The question is this. At which thickness of a film with (110) faces does the electron affinity of YScN2 (P4/mmm) reach 2.97 eV, within 0.02 eV? Calculations with PBE in CP2K 2026.2 will answer it. Calculations are available only at the following settings: 4.7, 7.1, 9.5 and 11.8 Å.

The first run, at 11.8 Å, gives 3.10 eV.
The value from the first run is too high. That run used the outermost setting, so nothing lies further in that direction. We therefore turn to 9.5 Å, and obtain 3.00 eV.
The direction was correct, yet the target was not reached. We continue to 4.7 Å. The result is 2.42 eV.
Between 4.7 Å and 9.5 Å the value must pass the target. The setting 7.1 Å lies in that interval. It gives 2.96 eV.
This is within the tolerance. No further run is needed.